Which of 13 crystals that contain bismuth has a Fermi velocity of 11.0 ×10⁵ m/s, within 0.3 ×10⁵ m/s? We calculate the Fermi velocity with PBE in GPAW 26.7.0, one candidate at a time.

From earlier calculations, the candidates have the following values of mean nearest-neighbour distance.

```
candidate     structure  mean nearest-neighbour distance (Å)
LuYBiSb             R3m                                 3.08
InCuSnBi           P3m1                                 2.82
MgNiBi     half-Heusler                                 2.71
InIrBi     half-Heusler                                 2.84
CoCuSnBi           P3m1                                 2.59
GaInBiAs           P3m1                                 2.69
Cd2Bi             P-6m2                                 3.15
CuAgSnBi           P3m1                                 2.74
InBi          CsCl type                                 3.37
PdPtBiSb           P3m1                                 2.79
AlInBiAs           P3m1                                 2.68
SnBi               R-3m                                 3.47
Mg2Bi      antifluorite                                 3.09
```

Among crystals that contain bismuth, earlier results suggest that the Fermi velocity is mostly higher when the mean nearest-neighbour distance is larger. The search makes use of this trend.

For MgNiBi, the first candidate, the calculated Fermi velocity is 6.5 ×10⁵ m/s. Too low. The next choice is Cd2Bi, with a larger mean nearest-neighbour distance of 3.15 Å, and it yields 9.3 ×10⁵ m/s. Drawing a straight line through the previous two points, the target should be near a mean nearest-neighbour distance of 3.42 Å. The nearest remaining candidate is InBi, at 3.37 Å, which gives 11.0 ×10⁵ m/s. This result meets the tolerance, so this crystal is the one we wanted.